### Finding the thickness of a film with (11-20) faces that gives Al2CO (R3m) the wanted mean nearest-neighbour distance

We're searching for the thickness of a film with (11-20) faces that gives Al2CO (R3m) a mean nearest-neighbour distance of 1.8588 Å, plus or minus 0.0010 Å, by running SevenNet-l3i5 in SevenNet at several settings. We can only run the calculation at a fixed set of settings, namely 4.8, 6.5, 8.1 and 9.7 Å.

Our first setting is 9.7 Å, and it gives 1.8833 Å. So the opening run was at the edge of the range, and it gave too high a value. There is no room to go further out, which means every remaining candidate is on one side. We take 6.5 Å next and get 1.8654 Å. Right direction, not far enough. So we continue to 4.8 Å and get 1.8582 Å. This is close enough to the target of 1.8588 Å, and we can stop.